Here the target is a density of states near the Fermi level of 1.89 states/eV per atom for NiPt (P4/mmm), within 0.01 states/eV per atom, and the quantity we vary is the pressure. Calculations are done with AM05 in SIESTA. Keep in mind that calculations are available only at 0, 4, 8 and 16 GPa, so the answer has to be one of these settings.

The first run, at 0 GPa, gives 1.99 states/eV per atom.

Result of the first run, at an extreme setting: too high. Settings on one side are therefore excluded, and 4 GPa is run next. It gives 1.93 states/eV per atom.

The linear estimate through the last two runs is about 6.7 GPa. At 8 GPa, the nearest setting available, the result is 1.87 states/eV per atom.

Between 4 GPa and 8 GPa there is no further setting to try, and neither of them is within the tolerance of the target, which lies between their results. The best we can report is 8 GPa, giving 1.87 states/eV per atom. If we draw a straight line between the two results, it crosses 1.89 states/eV per atom near 6.7 GPa.